### Finding the biaxial strain in the (0001) plane at which WMoSe2S2 (P3m1) reaches a chosen volume per atom

Using CP2K 2026.2 and rev-vdW-DF2, we search for the biaxial strain in the (0001) plane at which WMoSe2S2 (P3m1) reaches a volume per atom of 20.14 Å³ within 0.07 Å³. Calculations are available only at the following settings: -2.4, -1.2, 0, +1.2 and +2.4 %.

We begin at -2.4 % and obtain 18.67 Å³. So far the result is too low. We know that stretching a crystal usually gives it more volume. Following that, the next run uses -1.2 % and yields 19.03 Å³. Drawing a straight line through the last two points gives an estimate of about +2.5 %. We run the nearest setting, +2.4 %, and get 20.12 Å³. With this result inside the tolerance, the search ends after three runs.